The question addressed was at what biaxial strain in the (111) plane the in-plane stress of ZnS (zinc blende) would be 3.0 GPa, with a tolerance of 0.3 GPa. It was answered by a series of WC calculations in SIESTA. No settings other than -2, -1, +1 and +2 % could be used for the runs.

A first calculation was carried out at +1 % and gave 1.6 GPa.

The current value was too low, and because more stretching needs more tensile stress, the search turned to the side this implied. At +2 % the result was 2.8 GPa. As this was within the tolerance, the search stopped at that point.